So, for Fe5Co3Pt2 (P4/mmm): which biaxial strain in the (001) plane brings its maximum atomic spin moment to 2.933 μB, to within 0.006 μB? We'll work it out with PW91, using SIESTA 5.4.2. Before any of this, the crystal structures were relaxed using PBEsol. Keep in mind that the choices are -3, -2, -1 and 0 %. We can't do a run at any other setting.

At 0 %, the result is 3.057 μB. Here the first run already used the outermost setting and landed too high. With only one side left to try, we take -2 %, and the result is 2.978 μB. A straight line through the last two runs hits the target at about -3.1 %. The nearest setting we can use is -3 %, which gives 2.935 μB. That's within the tolerance of the target, so we can stop here.